Calculations with LDA in VASP were run on one candidate at a time to find which of 12 crystals with the antifluorite structure had a bulk modulus of 95 GPa, within 7 GPa.

For each candidate, mean nearest-neighbour distance was available from earlier calculations and is shown here.

\begin{tabular}{lr}
\hline
candidate & mean nearest-neighbour distance (Å) \\
\hline
K2S & 3.1179 \\
Ga2Au & 2.6103 \\
K2Te & 3.4382 \\
Rb2Te & 3.5844 \\
Mg2C & 2.3239 \\
Li2O & 1.9500 \\
Na2S & 2.7623 \\
In2Au & 2.8020 \\
Mg2Sn & 2.8872 \\
Be2C & 1.8529 \\
In2Cd & 2.9127 \\
Pd2Si & 2.4346 \\
\hline
\end{tabular}

For crystals with the antifluorite structure, earlier results indicated that bulk modulus mostly fell as mean nearest-neighbour distance rose, with a larger mean nearest-neighbour distance giving a lower bulk modulus. Candidates were chosen accordingly. Starting with K2Te, the result was 17 GPa. Being too low, the value called for a crystal with a smaller mean nearest-neighbour distance. Na2S, at 2.7623 Å, was chosen and gave 34 GPa. To bring the value up toward the target, Mg2C was taken next for its smaller mean nearest-neighbour distance of 2.3239 Å. The result was 103 GPa. A straight line through the last two results put the target at a mean nearest-neighbour distance of about 2.3747 Å. Of the remaining candidates, Pd2Si came nearest, with 2.4346 Å, and it gave 195 GPa. Contrary to the rule of thumb, Pd2Si moved the result away from the target. This showed that mean nearest-neighbour distance alone did not decide the outcome, and the search went on. Since the last result exceeded the target, Ga2Au was tried next, as its mean nearest-neighbour distance of 2.6103 Å was larger. It gave 96 GPa. Its result lay close enough to the target of 95 GPa, so this was the crystal that was looked for.